### Finding the biaxial strain in the (110) plane that gives GaIn3Te4 (I422) a chosen strain normal to the plane

Here the biaxial strain in the (110) plane serves as the setting to be tuned. The goal is a strain normal to the plane of 1.5 % for GaIn3Te4 (I422), within 0.2 %, as calculated with r2SCAN in VASP 6.6.1. Each calculation must use one of the settings -3, -1.5, +1.5 and +3 %. Settings outside this list are not available.

At −1.5 %, the result is 0.9 %. The last result was too low. The correction follows from the fact that a crystal that is stretched in a plane usually gets thinner across it. The next run was made at −3 %. This gave 1.9 %. The settings −3 % and −1.5 % are adjacent in the available range. The target, 1.5 %, falls between their results. Neither result is within the tolerance, so no setting meets the target. The nearest result comes from −3 % and is 1.9 %. Linear interpolation between the two places the target at about −2.4 %.